### Finding the share of Sb replaced by Bi that gives Li3Sb (Fm-3m) a chosen density

This section determines the share of Sb replaced by Bi that brings the density of Li3Sb (Fm-3m) to 3.48 g/cm³ within 0.09 g/cm³. The calculations use PBEsol in VASP. The calculations cover only the settings 0, 25, 50, 75 and 100 %.

The first run, at 25 %, gives 3.92 g/cm³. The value exceeds the target, and one point alone gives no direction. We therefore run at 50 % and find 4.37 g/cm³.

Drawing a straight line through the last two results, we expect the target at about 1 %. The nearest setting we can use is 0 %, which yields 3.46 g/cm³. The value falls within the tolerance, which concludes the search.